Finding the biaxial strain in its plane that gives NbReS4 (single layer) a chosen electron affinity

The electron affinity of NbReS4 (single layer) is to be brought to 4.750 eV, within 0.030 eV, by choosing the biaxial strain in its plane. PBEsol calculations in GPAW are used. Calculations are available only at 0, +1.2, +2.4 and +4.8 %.

The search starts at 0 %. This gives 4.419 eV. A result that is too low at an extreme setting leaves settings on one side only. The search therefore continued with +1.2 %. This run gave 4.585 eV. The last two runs define a straight line. It meets the target at about +2.4 %. The next run is at +2.4 %, the nearest setting. The result is 4.757 eV. This is within the tolerance, and the search ended.

The following table summarizes the runs. Their order is the order in which they were made.

```
strain (%)  electron affinity (eV)
0                            4.419
1.2                          4.585
2.4                          4.757
```